# Finding the biaxial strain in the (001) plane that gives K2SiF6 (Fm-3m) a chosen volume per atom

Here the biaxial strain in the (001) plane serves as the setting to be tuned. The goal is a volume per atom of 15.983 Å³ for K2SiF6 (Fm-3m), within 0.020 Å³, as calculated with PET-OMat-S in UPET. The search is restricted to 0, +1, +2 and +3 %, since runs are possible at these settings alone.

At 0 %, the result is 15.645 Å³. It is known that stretching a crystal usually gives it more volume. With the current value too low, this fixes the side on which the next setting lies. The run at +2 % gave 15.976 Å³. The target was 15.983 Å³, and this result lies within the tolerance. The search therefore ends.